Sought is the pressure that brings the lattice parameter a of SrZrAl2O6 (P4/mmm) to 3.6854 Å, to within 0.0020 Å, as calculated with rigid-ion Morse in LAMMPS. The setting must be one of 0, 2, 4, 6 and 8 GPa, as no other runs are possible.

A first calculation at 0 GPa yields 3.7084 Å.

So far the result is too high, and pressure usually shortens the lattice parameters. This points to 2 GPa as the next setting. It gives 3.6966 Å.

Next comes 4 GPa, the available setting nearest to 3.9 GPa, where a straight line through the last two runs reaches the target. It gives 3.6853 Å.

Here the result meets the target of 3.6854 Å within the tolerance, and the search is finished.